My question here is simple: what biaxial strain in the (11-20) plane brings the volume per atom of LuYO3 (R32) to 14.59 Å³, give or take 0.03 Å³? To find out, I ran SevenNet-0 calculations in SevenNet. I could only run the calculations at -2, -1, 0, +1 and +2 %, so the answer has to come from those settings.

I began with −1 %, which gives 14.13 Å³. So far the value was too low. It is well established that stretching a crystal usually gives it more volume, so the next setting to try was 0 %, and it gave 14.29 Å³. The linear estimate from the last two runs is about +1.9 %. The nearest setting I can use is +2 %, which gives 14.59 Å³. Since this is within the tolerance, there was no need for another run.

The following table collects each of the runs mentioned so far, from first to last.

```
strain (%)	volume per atom (Å³)
-1	14.13
0	14.29
2	14.59
```